The goal is the strain along [001] under uniaxial stress at which TiAl6Mo (P4/mmm) has a volume per atom of 15.681 Å³, to within 0.020 Å³. Runs use PBE in GPAW 26.7.0. Runs are restricted to -1, 0, +1 and +2 %, and no other settings can be requested.

A first run at 0 % yields 15.459 Å³.

Stretching a crystal usually gives it more volume. With the value so far too low, the search continues at +2 %, which yields 15.670 Å³.

The result lies within the tolerance, and the search ends after two runs.